Which of 9 crystals of space group Cmcm that contain oxygen has a bulk modulus of 49.26 GPa, within 5.00 GPa? Candidates are calculated one after another with MACE-MPA-0 in MACE 0.3.16. From previous calculations, the formation energy is available for each candidate. These values are given below.

<table>
<tr><th>candidate</th><th>formation energy (eV/atom)</th></tr>
<tr><td>ZrAl2O5</td><td>−3.237</td></tr>
<tr><td>Ti2As2O</td><td>−1.237</td></tr>
<tr><td>Ba2SrO3</td><td>−2.635</td></tr>
<tr><td>BaZr2PbO6</td><td>−2.983</td></tr>
<tr><td>CsAgO</td><td>−0.852</td></tr>
<tr><td>CdAgAsO4</td><td>−1.139</td></tr>
<tr><td>SrZnSO</td><td>−1.854</td></tr>
<tr><td>Al2SiO5</td><td>−3.004</td></tr>
<tr><td>BaCaZr2O6</td><td>−3.354</td></tr>
</table>

Earlier results for crystals of space group Cmcm that contain oxygen show that those with a higher formation energy mostly have a lower bulk modulus. This is used to guide the choice of candidates.

1. The first candidate is Ti2As2O, with a bulk modulus of 37.37 GPa.
2. Since the value is too low, Ba2SrO3 is calculated next for its lower formation energy of −2.635 eV/atom. The result is 67.42 GPa.
3. A straight line through the last two points meets the target at a formation energy of about −1.790 eV/atom. The nearest remaining crystal is SrZnSO (−1.854 eV/atom), which gives 58.73 GPa.

For the target of 49.26 GPa, the search was concluded without a result. It is inferred from the computed values and the search rule that a formation energy between −1.854 eV/atom and −1.237 eV/atom would be needed. No untried candidate is found in that window. The closest computed value, 58.73 GPa, belongs to SrZnSO.